Using PET-OMat-S in UPET, we will search for the biaxial strain in the (001) plane at which the volume per atom of AlAs (zinc blende) comes to 23.184 Å³, allowing a deviation of 0.040 Å³. You cannot pick any value you like here. Runs are possible at -1.5, -0.75, 0, +0.75 and +1.5 %, and at no other settings.

As a first run, we take 0 %. This gives 23.554 Å³. So far the value is too high. Since stretching a crystal usually gives it more volume, the next setting should lie on the side this points to, so we try −0.75 %. It gives 23.359 Å³. Using a straight line through the two latest results, the estimate is about −1.42 %. The closest setting we can use is −1.5 %, and it yields 23.166 Å³. This result is close enough to the target of 23.184 Å³, and the search stops here after three runs.